**Selection of a crystal by degree of spin polarisation near the Fermi level from crystals of space group I4/mmm**

Which of 10 crystals of space group I4/mmm has a degree of spin polarisation near the Fermi level of 61 %, within 2 %, is determined with PBE in Quantum ESPRESSO, the degree of spin polarisation near the Fermi level being calculated for one candidate at a time. Relaxation of the structures had been carried out beforehand with PBEsol. Values of the mean atomic mass are known for all candidates and are summarised below.

| candidate | mean atomic mass (u) |
|---|---|
| Co3Cu | 60.1 |
| Sr2VO4 | 41.5 |
| FeNi3 | 58.0 |
| LiReBiSb | 131.0 |
| Al2Co2Cu | 47.1 |
| CoCu2 | 62.0 |
| Co2Ir2Ru | 120.7 |
| Hf2Nb2CrN5 | 66.5 |
| Fe3Co2 | 57.1 |
| Fe2CoNi | 57.3 |

The choice is guided by earlier results for crystals of space group I4/mmm, in which those with a higher mean atomic mass mostly have a lower degree of spin polarisation near the Fermi level. As the first candidate, Co3Cu is calculated, and its degree of spin polarisation near the Fermi level comes out as 74 %. As the value is too high, Hf2Nb2CrN5 is calculated next, its mean atomic mass being higher at 66.5 u. The result is 14 %. From a linear estimate through the last two results, the target corresponds to a mean atomic mass of about 61.5 u. The closest remaining candidate is CoCu2, with 62.0 u, which yields 62 %. This crystal is therefore the one sought, and the search is ended.